The aim here is a lattice parameter b of 4.3645 Å for In3Au4Sn (Pmm2), to within 0.0030 Å, by adjusting the share of Au replaced by Ag. Each trial is a calculation with PET-OMat-S in UPET. Only the following settings can be computed: 0, 6.25, 12.5 and 25 %.

Starting at 12.5 %, the calculation returns 4.3737 Å. The value is above the target, but from one run we cannot yet tell which way the setting should change. A second run at 0 % gives 4.3466 Å.

A straight line through the last two runs reaches the target at about 8.3 %. The nearest available setting is 6.25 %, which gives 4.3631 Å. The value now falls within the accepted range around the target, so the search is complete after three runs.